For C (diamond), the share of C replaced by Si is sought at which the density amounts to 3.26 g/cm³, with a tolerance of 0.02 g/cm³. Calculations with r2SCAN in VASP serve to find it. The settings open to calculation are restricted to 0, 37.5, 50, 87.5 and 100 %.

A first calculation is made at 100 %, giving 2.32 g/cm³. A value that is too low was obtained in the first run, which used the end point of the range of settings. The remaining settings all lie on one side of it, and 50 % is taken next. It gives 3.22 g/cm³. The last step went in the right direction but not far enough, so the next run is made at 37.5 %. It gives 3.27 g/cm³. This is within the tolerance, and the search ends.